Search over biaxial strain in the (11-20) plane for a given volume per atom of Hf3Sn3N8 (R-3m)

The question addressed here is which biaxial strain in the (11-20) plane gives Hf3Sn3N8 (R-3m) a volume per atom of 13.39 Å³, to within 0.04 Å³. Runs are carried out with PBEsol in VASP 6.6.1. Calculations can be run only at the following settings: -2, -1, 0, +1 and +2 %.

A first calculation at 0 % returns 13.13 Å³. It is known that stretching a crystal usually gives it more volume. With the present value too low, the search therefore moves to +2 %, which returns 13.49 Å³. Fitting a straight line to the last two results puts the target at roughly +1.4 %. The closest setting that can be used is +1 %, and it gives 13.31 Å³. No setting meets the tolerance. The target of 13.39 Å³ lies between the results for the neighbouring settings +1 % and +2 %, but neither is close enough. The nearer is +1 %, at 13.31 Å³. A straight line between the two results reaches the target at about +1.4 %.